To determine the pressure at which Re3B (Cmcm) attains a lattice parameter b of 9.307 Å, within 0.005 Å, a series of PET-OMAD-S calculations was carried out in UPET. Calculations are available only at 0, 4, 8 and 12 GPa, so the search is confined to these settings.

The search begins at 0 GPa, where the value is 9.340 Å. Because pressure usually shortens the lattice parameters, a result that is too high points to the side of the range where 8 GPa lies, and the run at that setting gave 9.276 Å.

According to a linear estimate from the last two runs, the target lies near 4.1 GPa. At 4 GPa, the nearest setting available, the calculation yields 9.307 Å. With 9.307 Å at 4 GPa, the value agrees with the target of 9.307 Å, which completes the search.